Adjusting the pressure to reach a target band gap in LiTi2AlO6 (Pmm2)

The task is to find the pressure at which LiTi2AlO6 (Pmm2) has a band gap of 1.712 eV, within 0.060 eV. For this, calculations are made with PBE in VASP. The choice of settings is limited, since a run can be set up only at 0, 3, 6 and 9 GPa.

A value of 3.021 eV is found in the first run, which is made at 0 GPa. A value that is too high was found at the first setting, which lies at the edge of the available range. All remaining candidates are on one side of it. 6 GPa is therefore chosen, and the result is 1.685 eV. The difference from the target, 1.712 eV, is now within the tolerance, so the search can be ended.